## Screening films that contain sulfur for a target electron affinity

This search goes through 8 films that contain sulfur one at a time, calculating the electron affinity with rev-vdW-DF2 in CP2K 2026.2, until one reaches 4.289 eV within 0.060 eV. Earlier calculations give the following values of mean nearest-neighbour distance for the candidates.

```
candidate	crystal structure	film	mean nearest-neighbour distance (Å)
Sn2SeS(001)	–	12 Å, S at the surface	2.70
CdPbS2(001)	–	12 Å, Cd at the surface	2.71
Ru2Te3S(010)	–	13 Å, S at the surface	2.55
CdZnS2(11-20)	P3m1	5.9 Å	2.36
PbS(001)	–	12 Å, Pb at the surface	2.80
PbSnS2(001)	–	12 Å, Sn at the surface	2.71
SrAlGaS4(100)	P4/nbm	11.0 Å	2.39
Pb2SeS(11-20)	R-3m	4.3 Å	2.78
```

Previous results suggest that, for films that contain sulfur, the electron affinity is mostly smaller where the mean nearest-neighbour distance is larger. Candidates are picked with this in mind.

1. First up is Ru2Te3S(010), which gives 5.033 eV.
2. Since that is too high, PbS(001) is run next for its larger mean nearest-neighbour distance (2.80 Å). It gives 3.058 eV.
3. Linear estimate from the last two results: a mean nearest-neighbour distance of about 2.64 Å. The closest remaining candidate is Sn2SeS(001), at 2.70 Å, which gives 3.542 eV.

No match found over three runs. The search rule, taken with the results to date, points to a mean nearest-neighbour distance between 2.55 Å and 2.70 Å for the crystal we are after. None of the candidates not yet tried lies in that interval. The closest was Ru2Te3S(010), at 5.033 eV.